## A survey of single layers in pursuit of a target electron affinity

Which of 11 single layers has an electron affinity of 4.421 eV, within 0.060 eV? The electron affinity is calculated with PBE in VASP 6.6.1, one candidate at a time.

Each candidate's band gap is known from earlier work of this kind and is shown in the following table.

| candidate | band gap (eV) |
|---|---|
| LiGaBr4 | 2.116 |
| GeI2 | 2.104 |
| Pt3Se2S4 | 1.609 |
| CuBr | 1.556 |
| CaZnH4O4 | 2.844 |
| Ga2In4Se3S3 | 1.512 |
| Cu2ReBr6 | 0.492 |
| CrI2Cl | 1.240 |
| SiGeSn2S8 | 0.782 |
| Zr2PtSnSe8 | 0.426 |
| MgMnCl4 | 2.007 |

The choice of candidates is guided by a trend seen in earlier results for single layers, in which a larger band gap is mostly accompanied by a smaller electron affinity.

The first candidate is Zr2PtSnSe8, whose electron affinity comes out as 5.172 eV. The result exceeds the target, and the search turns to a larger band gap. The choice is SiGeSn2S8, at 0.782 eV, which yields 5.669 eV. Here the rule of thumb fails: SiGeSn2S8 moves the result away from the target, showing that the band gap does not tell the whole story. The search carries on. Since the value is too high, the next candidate should have a larger band gap. Pt3Se2S4, with 1.609 eV, gives 4.460 eV. That matches the target of 4.421 eV, so this crystal is the one being looked for.